**Searching crystals of space group R3m that contain carbon for a target minimum direct gap**

Which of 13 crystals of space group R3m that contain carbon has a minimum direct gap of 1.160 eV, within 0.100 eV? Each candidate is calculated in turn. The calculations use PBEsol in VASP 6.6.1.

Each candidate already has a calculated mean nearest-neighbour distance. The values are as follows.

| candidate | mean nearest-neighbour distance (Å) |
|---|---|
| AuCSN | 1.51 |
| SiSnC2 | 1.95 |
| NaCNO | 1.51 |
| Si7GeC8 | 1.89 |
| CaSbCN | 1.75 |
| Zr2Si3C5 | 1.97 |
| VTlC2 | 1.96 |
| VAlC2 | 1.89 |
| NaPCO | 1.67 |
| VInC2 | 1.94 |
| VGaC2 | 1.90 |
| CaPCN | 1.66 |
| ScH3C3O6 | 1.27 |

Earlier results for crystals of space group R3m that contain carbon show a trend. Those with a larger mean nearest-neighbour distance mostly have a smaller minimum direct gap. This guides the choice. The rule applies only to crystals of space group R3m that contain carbon.

1. The search starts with VTlC2. The result is 0.671 eV.
2. Too low. The next pick is VAlC2, whose mean nearest-neighbour distance is smaller, at 1.89 Å. The result is 1.450 eV.
3. Too high. The next pick is VInC2, whose mean nearest-neighbour distance is larger, at 1.94 Å. The result is 1.172 eV.

The match is found. The search ends here, after three runs.